Tuning the minimum direct gap of Ba2GeO4 (I4/mmm) by strain along [001] under uniaxial stress

Question: at which strain along [001] under uniaxial stress does the minimum direct gap of Ba2GeO4 (I4/mmm) reach 4.649 eV, within 0.010 eV? Calculations with HSE06 in the unnamed plane-wave code answer it. The calculations can be done at -1, 0, +1 and +2 % and at no other setting.

The first run is at 0 %. It gives 4.623 eV. Too low. A single run cannot tell which way to go. The next run is at +1 %: 4.558 eV. Wrong direction. So -1 %, on the other side, is next. Result: 4.686 eV. The target of 4.649 eV sits between two neighbouring settings, -1 % and 0 %. Neither result is within the tolerance. The best available choice is 0 %, which gives 4.623 eV. A linear estimate places the target at about -0.4 %.